### Tuning the minimum direct gap of NaAlAsI (Fmmm) through the biaxial strain in the (010) plane

To find the biaxial strain in the (010) plane at which NaAlAsI (Fmmm) attains a minimum direct gap of 1.309 eV, within 0.006 eV, we performed a series of PBE calculations with VASP. Since runs are possible only at -1, -0.5, 0, +0.5 and +1 %, the answer is restricted to these values.

An initial calculation at +1 % yields 1.293 eV. The opening run used an extreme setting and fell short of the target. This left settings on only one side to test, so +0.5 % was tried next and yielded 1.321 eV. The search ended without a suitable setting. The results for the neighbouring settings +0.5 % and +1 % bracket the target of 1.309 eV, but neither lies within the tolerance. The closer of the two is +0.5 %, at 1.321 eV, and linear interpolation between them places the target at about +0.71 %.